Searching crystals that contain nitrogen for a given reflectance at 589 nm

Target: a reflectance at 589 nm of 22.7 %, give or take 0.2 %. Candidates: 10 crystals that contain nitrogen. Method: HSE06 in VASP, one crystal per run. Here is the minimum direct gap of each candidate, known from earlier calculations:

```
candidate           minimum direct gap (eV)
ScGa3N4 (P-43m)                        3.74
SiN2 (Pa-3)                            7.46
GaN (zinc blende)                      3.06
Mg3BN3 (P4/mmm)                        1.56
ZnSiN2 (Pna2_1)                        5.19
SiC2N4 (Pn-3m)                         5.59
Mg2PN3 (Cmc2_1)                        5.84
Si5SnN8 (Pm)                           4.83
Al3B3SbP2N3 (P31m)                     1.33
ScB3N4 (P-43m)                         4.85
```

Among crystals that contain nitrogen, a larger minimum direct gap has mostly gone with a lower reflectance at 589 nm in earlier results, so the search uses that. We start with Mg3BN3, which gives 12.5 %. The value falls short. A smaller minimum direct gap should help, so Al3B3SbP2N3, at 1.33 eV. It gives 22.8 %. So this is the crystal we were looking for.